The strain along [001] under uniaxial stress at which the minimum direct gap of Rb2Mg2BiSb (P4mm) reaches 1.07 eV, within 0.01 eV, is sought by calculations with G0W0@PBE in ABINIT. The crystal structures had been relaxed beforehand with PBE. Calculations are available for -2, -1, 0, +1 and +2 % only.

At −2 %, the first run yields 1.12 eV. Since the value at the extreme setting was already too high, the search is limited to the settings on one side. 0 % is tried next and gives 1.01 eV. Linear estimation from the last two results gives about −1.1 %. At −1 %, the nearest setting available, 1.07 eV is obtained. The target is thus met within the tolerance after three runs.